Target: a refractive index of 1.800 within 0.020, among 11 crystals that contain sodium. Each candidate is calculated in turn with PBEsol in Quantum ESPRESSO. The minimum direct gap of the candidates, from earlier calculations:

```
candidate                  minimum direct gap (eV)
NaMgF3 (cubic perovskite)                     6.47
NaBr (CsCl type)                              3.52
K2NaAlF6 (Fm-3m)                              7.00
Na3CaYSe4 (P-43m)                             2.68
Na2HCl (R-3m)                                 3.98
NaMgF3 (Cmcm)                                 6.73
Cs2NaScBr6 (Fm-3m)                            3.17
NaAsF6 (R-3)                                  5.12
Cs2NaInCl6 (Fm-3m)                            3.09
CsKNaYCl6 (F-43m)                             5.03
CsNaYTlCl6 (F-43m)                            4.27
```

Among crystals that contain sodium, those with a larger minimum direct gap have mostly had a lower refractive index in earlier results, which guides the search.

1. For CsNaYTlCl6, the first candidate, refractive index is 1.776.
2. Since the target is undershot, the next candidate is NaBr, whose minimum direct gap is smaller at 3.52 eV, and it returns 1.799.

This crystal is the one looked for, and the search ends here.